This section searches 12 crystals of space group P-4m2 that contain molybdenum for a bulk modulus of 227.2 GPa, with a tolerance of 4.0 GPa. We compute the bulk modulus of one candidate after another with MACE-MPA-0 in MACE 0.3.16. For each candidate, the volume per atom is already known from previous calculations. The table collects these values.

\begin{tabular}{lr}
\hline
candidate & volume per atom (Å³) \\
\hline
CrMo5Si2 & 14.54 \\
MoSiC2 & 11.55 \\
Co4Ni3Mo & 11.36 \\
TiCo3Ru3Mo & 13.15 \\
TaIr2Mo5 & 15.60 \\
TiCo3Rh3Mo & 13.21 \\
TiCo3Pt3Mo & 13.78 \\
Nb3Co8Mo & 12.60 \\
Nb2Co8CuMo & 12.29 \\
FeCo3Cu3Mo & 11.88 \\
NbCo8Mo3 & 12.23 \\
TiCo3Ir3Mo & 13.31 \\
\hline
\end{tabular}

Earlier calculations on crystals of space group P-4m2 that contain molybdenum reveal a trend: the crystals with a larger volume per atom mostly show a higher bulk modulus as well. The search follows this trend.

1. We take Co4Ni3Mo first and obtain a bulk modulus of 214.8 GPa.
2. Since the result falls short of the target, the next candidate has a larger volume per atom. We take FeCo3Cu3Mo (11.88 Å³) and find 170.4 GPa.
3. Here FeCo3Cu3Mo departs from the expected trend and moves away from the target, so more than the volume per atom matters. The search continues. We are below the target and move to TiCo3Pt3Mo, whose volume per atom of 13.78 Å³ is larger. This gives 241.5 GPa.
4. From a linear estimate through the last two points, the target requires a volume per atom near 13.40 Å³. The nearest remaining candidate is TiCo3Ir3Mo, at 13.31 Å³, which gives 269.2 GPa.
5. The rule of thumb fails for TiCo3Ir3Mo, whose result lies further from the target. The volume per atom therefore does not determine everything, and we carry on. We are above the target and move to NbCo8Mo3, whose volume per atom of 12.23 Å³ is smaller. This gives 206.4 GPa.
6. Drawing a straight line through the two latest results, we expect the target at a volume per atom of roughly 12.59 Å³. Nb3Co8Mo, with 12.60 Å³, lies nearest among the rest. It yields 226.7 GPa.

This is the crystal the search looks for, and the search ends after six runs.